Setting the density of Ta4Al11Ni (C222) by means of the biaxial strain in the (001) plane

At what biaxial strain in the (001) plane does the density of Ta4Al11Ni (C222) come to 7.322 g/cm³, within 0.030 g/cm³? Calculations with LDA in VASP provide the answer. I could run the calculations only at the following settings: -2, -1, 0, +1 and +2 %.

At -2 %, the first calculation yielded 7.702 g/cm³. It is known that stretching a crystal usually lowers its density. Because the current value was too high, this pointed to -1 % as the next setting, and the run there gave 7.576 g/cm³.

According to a linear estimate, the target lies at about +1.0 %. The run at +1 %, as close to this as the settings allow, gave 7.325 g/cm³. The result meets the target of 7.322 g/cm³ within the tolerance, which ended the search after three runs.